Finding the biaxial strain in the (001) plane that gives AlRu (CsCl type) a chosen mean nearest-neighbour distance

For AlRu (CsCl type), the question is which biaxial strain in the (001) plane gives a mean nearest-neighbour distance of 2.565 Å within 0.001 Å. It is answered with r2SCAN calculations, run in the unnamed plane-wave code. Calculations can be run only at the settings -3, -2, -1 and 0 %, so the answer has to be taken from among these values.

A first run is made at -1 %. It gives 2.573 Å. It is known that stretching a crystal usually moves its atoms apart. As the value obtained so far is too high, the search moves to -2 %, and the result there is 2.565 Å. Since this falls within the tolerance, the search is complete after two runs.